The task is to find the pressure at which PbSe (rock salt) has a mean nearest-neighbour distance of 3.017 Å, to within 0.006 Å. Each run uses PBEsol in VASP 6.6.1. Runs can only be done at 0, 2, 4, 6 and 8 GPa. Nothing in between is available.

The search begins at 0 GPa, with a result of 3.052 Å.

We know that pressure usually brings the atoms closer together. With the value so far too high, the next setting to try is 4 GPa. It gives 2.984 Å.

The linear estimate from the last two runs puts the target near 2.1 GPa. We run at 2 GPa, the closest setting, and obtain 3.017 Å.

This meets the tolerance, which ends the search after three runs.